A target band gap among crystals that contain silicon

The candidates are 10 crystals that contain silicon. The goal is a band gap of 5.0 eV, within 0.1 eV. Each candidate is calculated separately with LDA in Quantum ESPRESSO. The crystal structures were relaxed beforehand with PBE. The search uses the known mean atomic mass of each candidate, given below.

\begin{tabular}{lrr}
\hline
candidate & structure & mean atomic mass (u) \\
\hline
Si4Ge & C2/m & 37.0 \\
Pd2SiGe & Pmma & 78.4 \\
Hf2Si3C5 & R3m & 50.1 \\
CoNi3Si8 & Pm-3m & 38.3 \\
GeSiC2 & R3m & 31.2 \\
Zr3Si2GeN8 & Pm & 36.8 \\
ZnW6SiSe6 & P-6 & 119.3 \\
Ti2Co3Si3Ge & Amm2 & 47.7 \\
SiO2 & rutile & 20.0 \\
Zr5Si3 & P6\_3/mcm & 67.5 \\
\hline
\end{tabular}

The choice of candidates is guided by earlier results for crystals that contain silicon. In these, the band gap is mostly smaller when the mean atomic mass is higher. The search starts with CoNi3Si8. The result is 0.0 eV. The value is too low. SiO2 is calculated next, because its mean atomic mass of 20.0 u is lower. The result is 5.0 eV. The sought crystal has been found. No further candidates are checked.